## Finding the biaxial strain in the (10-10) plane that gives SrBi2O6 (P-31m) the wanted minimum direct gap

For SrBi2O6 (P-31m), the task is to tune the biaxial strain in the (10-10) plane until the minimum direct gap is 1.55 eV to within 0.01 eV. The calculations were done with PBEsol in the unnamed code. For reference, the setup only allows runs at 0, +1.5, +3 and +4.5 %.

The first run, at 0 %, gives 1.60 eV.

That first value was too high, and because it came from the setting at the edge of the range, there's just one direction left to try. +3 % came next and gave 1.49 eV.

A straight line through the last two runs hits the target at about +1.4 %. The nearest setting available is +1.5 %, which gives 1.55 eV.

Good enough, as it's inside the tolerance, and the search ends there.